The question is which of 10 crystals of 5 elements reaches a formation energy of -1.10 eV/atom, within 0.04 eV/atom. Each candidate is calculated in turn, with PBEsol in VASP 6.6.1.

Table: volume per atom for each candidate, from earlier calculations.

| candidate | structure | volume per atom (Å³) |
|---|---|---|
| Na3Al2AgB2S8 | C2 | 18.84 |
| YSc2AlGa4N8 | I-4m2 | 12.75 |
| Ag3AuHg4Te4I4 | Pm | 32.78 |
| NaLi2TaSe3S | Cm | 33.44 |
| ScGa2In3Cu6O12 | P-31m | 12.59 |
| Zn2Pb4TeSe4S | Amm2 | 26.21 |
| Ca2MgZnI2N2 | Cmm2 | 24.20 |
| Sc2Nb2Al3GaSb4 | Cm | 19.31 |
| BaSrFeCuO6 | F-43m | 11.64 |
| Hf6Ta2Si2GeC | C2 | 16.70 |

The choice uses a trend seen before in crystals of 5 elements. Crystals of this kind with a larger volume per atom mostly have a higher formation energy. The search starts with Zn2Pb4TeSe4S. Result: -0.37 eV/atom. Too high. So the next candidate has a smaller volume per atom. This is YSc2AlGa4N8, at 12.75 Å³. Result: -0.99 eV/atom. Above the target. Next candidate: BaSrFeCuO6, with a smaller volume per atom of 11.64 Å³. Result: -1.74 eV/atom. Too low. So the next candidate has a larger volume per atom. This is ScGa2In3Cu6O12, at 12.59 Å³. Result: -1.43 eV/atom. Status after four runs: no crystal found. The wanted volume per atom lies between 12.59 Å³ and 12.75 Å³, according to the data and the search rule. No candidate left to try has a volume per atom in this window. The closest result came from YSc2AlGa4N8 (-0.99 eV/atom).